For BN (zinc blende), we search for the thickness of a film with (110) faces that yields an electron affinity of 4.274 eV within 0.001 eV, running PBEsol calculations in CP2K. Before these calculations, the crystal structures had been relaxed with PBE. We restrict the runs to 5.1, 7.7, 10.3 and 12.8 Å, and no intermediate settings are computed.

Starting at 7.7 Å, we find 4.248 eV.

The first value is too low, but the way up is not yet clear. A run at 5.1 Å gives 4.015 eV.

The direction of the last step is wrong. A run at 10.3 Å, on the opposite side, gives 4.274 eV.

That meets the target: at 10.3 Å, the result is 4.274 eV, after three runs in all.

For reference, the table below gives the full sequence of runs described so far.

```
thickness (Å)  electron affinity (eV)
7.7                             4.248
5.1                             4.015
10.3                            4.274
```